Calculations with PBE in Quantum ESPRESSO 7.5 are used to find the thickness of a film with (11-20) faces that brings the mean nearest-neighbour distance of Zn2CdHgS4 (P3m1) to 2.3724 Å, within 0.0020 Å. Calculations can be done at 4, 6, 8 and 10 Å and at no other setting.

Starting at 4 Å, the result is 2.3460 Å. A value that is too low at the outermost setting leaves a single direction open. The search therefore continues with 8 Å and obtains 2.3779 Å.

The target is bracketed by the runs at 4 Å and 8 Å. A run at 6 Å, in between, gives 2.3728 Å. This agrees with 2.3724 Å to within the tolerance, and the search is complete.